## Crystals that contain sulfur screened for density

The question is which of 8 crystals that contain sulfur has a density of 6.433 g/cm³, within 0.200 g/cm³. I calculated the density for one candidate at a time, with PBEsol in CP2K.

For all candidates, the mean atomic mass is known beforehand:

| candidate | mean atomic mass (u) |
|---|---|
| Pb4SeS3 (Pm-3m) | 125 |
| Hg3Te2S (P3m1) | 148 |
| Cd2Cu2SeS3 (Cm) | 66 |
| KVSO2 (P4mm) | 31 |
| ScS (rock salt) | 39 |
| TiPbSO2 (P4/mmm) | 64 |
| BaCaSO (Cmcm) | 56 |
| ZnPb3S4 (R-3m) | 102 |

I went by a trend seen in earlier results for crystals that contain sulfur. Those with a higher mean atomic mass mostly have a higher density.

1. The search began with ScS. That gives 3.745 g/cm³.
2. That is too low. So the next candidate has a higher mean atomic mass: ZnPb3S4, at 102 u. It gives 7.093 g/cm³.
3. That is too high. So the next candidate has a lower mean atomic mass: Cd2Cu2SeS3, at 66 u. It gives 5.048 g/cm³.

The short answer is that the search found nothing. In total it took three runs. Based on what we computed and on the search rule, the mean atomic mass we need lies between 66 u and 102 u. I went through the candidates we had not tried yet. None of them has a mean atomic mass in that range. The best we got was 7.093 g/cm³, for ZnPb3S4.